We look for the pressure at which Sc2O3 (R-3c) has a volume per atom of 11.554 Å³, within 0.020 Å³. The runs use MACE-MPA-0 in MACE 0.3.16. Admissible settings: 0, 2, 4 and 6 GPa. No intermediate values can be computed.

Starting at 4 GPa gives 11.673 Å³. The last result is too high, and pressure lowers the volume per atom. Accordingly, 6 GPa is tried next. It yields 11.544 Å³. The tolerance is met, so no further run is needed.